## The density of crystals that contain boron and the search for a given value

The question was which of 12 crystals that contain boron has a density of 2.4 g/cm³, within 0.2 g/cm³. The density had to be calculated with PBE in the unnamed plane-wave code for one candidate at a time. The table below lists the mean atomic mass of each candidate, which was known beforehand:

| candidate | mean atomic mass (u) |
|---|---|
| PdB3 (P4_2/mcm) | 34.71 |
| Sc4BP3 (Pm) | 35.44 |
| CaB6 (Pm-3m) | 14.99 |
| Mg3B (Fm-3m) | 20.93 |
| B6Se (R-3m) | 20.55 |
| Ga2BAs3 (P4/mmm) | 62.50 |
| MnIrB3 (P6/mmm) | 55.92 |
| PtB5 (P-62m) | 41.52 |
| Hf2Al3B (Pmmm) | 74.79 |
| Mn3SiB (Pm-3m) | 40.74 |
| MgB (P2_13) | 17.56 |
| Si2B2C (P4/mmm) | 17.96 |

Among crystals that contain boron, a higher mean atomic mass has mostly gone together with a higher density in earlier results, and this guided the search. I began with Sc4BP3, whose density came out as 3.4 g/cm³. The result being too high, the next candidate was B6Se, which has a lower mean atomic mass (20.55 u). It gave 2.7 g/cm³. To bring the value down, the next crystal needed a lower mean atomic mass. I took MgB, with 17.56 u, and the result was 2.2 g/cm³. This is the crystal I was looking for, so the search ends here.